Finding the pressure that gives Y2HfGeO7 (Cm) a desired change in volume per atom

At which pressure does the change in volume per atom of Y2HfGeO7 (Cm) come to −2.51 %, within 0.30 %? We settle this by calculations with PBE in the unnamed code. Calculations are available only at the following settings: 2.5, 5, 7.5 and 10 GPa.

The search opens with a run at 10 GPa, which gives −7.73 %. The opening run was placed at the edge of the range of settings. Its result fell short of the target, which leaves only the settings on one side to explore. Moving to 5 GPa gives −4.35 %. From a linear estimate based on the last two runs, the target should be reached near 2.3 GPa. The closest setting we can use is 2.5 GPa, and it yields −2.38 %. Since this agrees with −2.51 % within the tolerance, the search is complete after three runs.